Among 10 antimony-doped crystals that contain nitrogen, one with a maximum gap near the Fermi level of 0.558 eV within 0.060 eV is sought. Candidates are calculated one after another using r2SCAN in VASP 6.6.1. The table below lists the change in volume per atom of each candidate, taken from earlier calculations.

```json
[
  {"candidate": "Ti5SiN8", "crystal structure": "I-4", "defect": "Sb-doped, cell of 28 atoms", "change in volume (%)": 1.56},
  {"candidate": "SiGe3Sn2N8", "crystal structure": "Pm", "defect": "Sb-doped, cell of 28 atoms", "change in volume (%)": -0.92},
  {"candidate": "SiGeN2O", "crystal structure": "Cm", "defect": "Sb-doped, cell of 35 atoms", "change in volume (%)": 2.15},
  {"candidate": "Hf3N4", "crystal structure": "I-43d", "defect": "Sb-doped, cell of 28 atoms", "change in volume (%)": 1.74},
  {"candidate": "NaSnN", "crystal structure": "P6_3mc", "defect": "Sb-doped, cell of 24 atoms", "change in volume (%)": 0.17},
  {"candidate": "CuPN2", "crystal structure": "I-42d", "defect": "Sb-doped, cell of 40 atoms", "change in volume (%)": 3.59},
  {"candidate": "Si3Ge3N8", "crystal structure": "P-6", "defect": "Sb-doped, cell of 28 atoms", "change in volume (%)": 4.25},
  {"candidate": "SiGeSnN4", "crystal structure": "Imma", "defect": "Sb-doped, cell of 28 atoms", "change in volume (%)": 3.24},
  {"candidate": "Mg4Si2GeSnN8", "crystal structure": "P1", "defect": "Sb-doped, cell of 32 atoms", "change in volume (%)": 4.07},
  {"candidate": "MgSiN2", "crystal structure": "Pna2_1", "defect": "Sb-doped, cell of 32 atoms", "change in volume (%)": 3.66}
]
```

In earlier work on antimony-doped crystals that contain nitrogen, crystals with a larger change in volume per atom were mostly found to have a larger maximum gap near the Fermi level. The search uses this tendency to select candidates. For the first candidate, Sb-doped CuPN2, the calculation gives 1.376 eV. The value lies above the target. The search therefore moves to Sb-doped Ti5SiN8, with a smaller change in volume per atom of 1.56 %, and obtains 1.631 eV. For Sb-doped Ti5SiN8, the value departs from the target rather than approaching it. The change in volume per atom thus accounts for only part of the variation, and further candidates are needed. As the result exceeds the target, the next candidate has a smaller change in volume per atom. This is Sb-doped SiGe3Sn2N8, at -0.92 %, which gives 0.535 eV. The calculation for Sb-doped SiGe3Sn2N8 gives 0.535 eV, which meets the target of 0.558 eV. The search required three runs.